Goal: a mean nearest-neighbour distance of 2.483 Å for NbInS4 (R-3m), within 0.004 Å, by choice of pressure. The runs are done with PBEsol in VASP. The choice of settings is limited to 0, 5, 10 and 20 GPa.

At 0 GPa, the first calculation yields 2.548 Å. The value so far is too high. Since pressure usually brings the atoms closer together, the next run uses 5 GPa. It gives 2.512 Å. The last two runs define a line that meets the target near 9.0 GPa. Running at 10 GPa, the nearest setting, gives 2.481 Å. The deviation from the target of 2.483 Å is within the tolerance, so no further runs are needed.